Which pressure gives H11C19 (P2_1/c) a volume per atom of 9.82 Å³? The tolerance is 0.06 Å³. Runs with r2SCAN+D3(BJ) in the unnamed plane-wave code settle this. The permitted settings are 0, 0.5, 1 and 2 GPa. Runs at other settings are not possible.

A first calculation at 0 GPa yields 10.20 Å³.
It is known that pressure lowers the volume per atom. The value reached so far is too high. The next run therefore uses 0.5 GPa. Its result is 9.79 Å³.
This value counts as a match for the target of 9.82 Å³. The search ends here.
By interpolation, the value of 9.82 Å³ lies at about 0.463 GPa.